The aim here is to find the share of S replaced by Se at which AlInS3 (R32) attains a lattice parameter a of 6.3435 Å, to within 0.0200 Å. The answer comes from calculations with PET-MAD-S 1.6, run in UPET. Within this study, a crystal can be computed at 0, 16.7, 50, 83.3 and 100 % only.

The search begins at 83.3 %, where the result is 6.6218 Å. The result is too high. To learn which way the value moves, a second calculation is made at 100 %, which returns 6.6789 Å. The two latest results, joined by a straight line, suggest about 2 %. At 0 %, the closest available value, the calculation gives 6.3354 Å. This meets the target within the tolerance, and three runs were needed in all.